Among 13 crystals of space group C2, we look for one with a formation energy of -2.18 eV/atom within 0.08 eV/atom. PBE calculations in VASP handle one candidate after the other.

The following table lists the mean nearest-neighbour distance for each candidate, taken from earlier calculations.

\begin{tabular}{lr}
\hline
candidate & mean nearest-neighbour distance (Å) \\
\hline
Ga3In2N5 & 2.0141 \\
Li2AlInW4O16 & 1.8851 \\
Cu3Pt7 & 2.7008 \\
Mg2C2S3O3 & 1.5568 \\
ZrHfTi2Cr2N6 & 2.1106 \\
ScInN2 & 2.2670 \\
Al8CoCu3 & 2.4690 \\
MgZn3Ge4O12 & 1.8164 \\
Si2CO6 & 1.4946 \\
In2Cu2TeSe2S & 2.4429 \\
Na4SiCO6 & 1.7404 \\
Ga4P3F3 & 2.0982 \\
Cs2VBiO4 & 2.2008 \\
\hline
\end{tabular}

The search draws on a trend from earlier results: crystals of space group C2 with a larger mean nearest-neighbour distance mostly have a higher formation energy.

We start with In2Cu2TeSe2S, whose formation energy comes out as -0.40 eV/atom.

Since the value is too high, we move to a smaller mean nearest-neighbour distance and calculate Si2CO6 (1.4946 Å), which yields -2.12 eV/atom.

This crystal meets the target, and the search ends.